Selecting from crystals of two elements by density

Which of 14 crystals of two elements has a density within 0.50 g/cm³ of 12.37 g/cm³? Candidates are calculated one by one with PBEsol in GPAW. The mean atomic mass is already known for every candidate and is listed below.

| candidate | structure | mean atomic mass (u) |
|---|---|---|
| WMo | Ama2 | 140 |
| PbCl2 | Pnma | 93 |
| TiO2 | P4_2/nmc | 27 |
| CaCd | R-3m | 76 |
| InSe | rock salt | 97 |
| LiPb | Pmmn | 107 |
| PtTe | R-3m | 161 |
| RhRu | P3m1 | 102 |
| LiC | Immm | 9 |
| In2P3 | C2/m | 65 |
| B2O3 | Cmc2_1 | 14 |
| Pd2Ge | P6_3/mmc | 95 |
| HfIr | CsCl type | 185 |
| Y5Ru2 | C2/c | 92 |

Among crystals of two elements, a higher mean atomic mass has mostly gone with a higher density in earlier results. The choice of candidates follows this trend.

Starting with Pd2Ge, the result is 10.81 g/cm³. Below target. Next is LiPb, chosen for its higher mean atomic mass (107 u), with the result 7.71 g/cm³. Contrary to the expected trend, LiPb moved the value away from the target. The mean atomic mass is therefore not the only factor, and the search goes on. To bring the value up, PtTe is calculated next, with a higher mean atomic mass of 161 u. It yields 12.00 g/cm³. This crystal meets the target, which ends the search.